The in-plane stress of CaZrNi4Ge4 (C2/m) as a function of biaxial strain in the (100) plane, and where it hits the target

At which biaxial strain in the (100) plane does the in-plane stress of CaZrNi4Ge4 (C2/m) reach −1.30 GPa, within 0.10 GPa? We answer this with PET-OMat-S calculations in UPET. We can only run the calculations at -1, -0.5, +0.5 and +1 %.

We start at +1 % and get 1.41 GPa.

The current value is too high. From physics, more stretching needs more tensile stress. That points us to +0.5 %, and the run gives 0.69 GPa.

The linear estimate from the last two runs puts the target near −0.88 %. We run at −1 %, the closest setting available, and get −1.29 GPa.

That result is close enough to the target of −1.30 GPa, and we stop after three runs.

The table below lists all runs described above, in the order in which they were made.

| strain (%) | in-plane stress (GPa) |
|---|---|
| 1 | 1.41 |
| 0.5 | 0.69 |
| −1 | −1.29 |